Tuning the minimum direct gap of Ga2SeS (P-6m2) by biaxial strain in the (0001) plane

Target: minimum direct gap of Ga2SeS (P-6m2) equal to 1.29 eV ± 0.02 eV, varying the biaxial strain in the (0001) plane. Method: PBE+D3(BJ), run in VASP 6.6.1. Runs can be performed at -1.5, -1, -0.5 and 0 %, and at no other setting.

The search begins at 0 %, where the value obtained is 1.03 eV.

An extreme setting was used first and gave a value below the target. The search is thus confined to the settings on the opposite side, of which -1 % is taken next. It yields 1.28 eV. With this result the target of 1.29 eV is reached within the tolerance, and the search stops.